For CdHgTeS (R3m), the lattice parameter c depends on the share of Cd replaced by Zn. The aim is to find the setting that gives 21.07 Å within a tolerance of 0.03 Å, and Stillinger-Weber calculations in LAMMPS are used for this. Only a limited set of settings is available for the calculations, namely 0, 33.3, 66.7 and 100 %.

First, the calculation is carried out at 0 %. The result is 21.27 Å.

The first run is made at an extreme setting and yields a value that is too high. The remaining settings all lie on one side of it, so 33.3 % is chosen next. The result is 21.07 Å.

The result agrees with the target within the tolerance, so the search is stopped after two runs.